## Finding the share of Al replaced by Ga that gives Al3InO6 (R3) a chosen band gap

Using VASP 6.6.1 with PBEsol, we search for the share of Al replaced by Ga giving Al3InO6 (R3) a band gap of 2.57 eV, within 0.08 eV. Any run has to use one of 0, 33.3, 66.7 and 100 %.

At 100 %, the first result is 2.10 eV.

Since the opening run used a limiting setting and its value was too low, only one side is left to try. Running 33.3 % next gives 3.14 eV.

Linearly, the last two runs point to about 70 %. Running at 66.7 %, the nearest available, yields 2.61 eV.

The target of 2.57 eV is thus met within the tolerance after three runs.

All runs, in the sequence in which they were carried out, are collected here.

```
share replaced (%),band gap (eV)
100,2.10
33.3,3.14
66.7,2.61
```